## Finding the strain along [001] under uniaxial stress at which Zn3Te2Se (I-4m2) reaches a target band gap

At what strain along [001] under uniaxial stress is the band gap of Zn3Te2Se (I-4m2) equal to 2.35 eV, within 0.01 eV? We answer with mBJ runs in VASP 6.6.1. A separate method, PBEsol, was used to relax the structures first. The available settings are limited to -1.2, 0, +1.2 and +2.4 %.

Run 1, at +2.4 %, gives 2.27 eV. The first run, at an end of the range, falls short, so the remaining candidates all lie on one side of it. The next, 0 %, yields 2.34 eV. Close enough to 2.35 eV, within the tolerance. Done.